The search described here concerns the pressure at which the volume per atom of SiSnPb2Sb4 (I-4) attains 27.578 Å³, allowing a deviation of 0.100 Å³. It relies on calculations with r2SCAN, run in VASP. The set of permitted settings comprises 0, 1.5, 3 and 4.5 GPa and nothing beyond these.

A first calculation is carried out at 0 GPa and returns 28.349 Å³. The result so far is too high. The relation that pressure lowers the volume per atom determines the side on which the search continues, and the calculation at 3 GPa yields 26.944 Å³.

A straight line fitted to the last two values meets the target at approximately 1.6 GPa. The run at 1.5 GPa, the setting closest to this estimate, returns 27.600 Å³. The result is therefore close enough to the target of 27.578 Å³, and the search ends after three runs.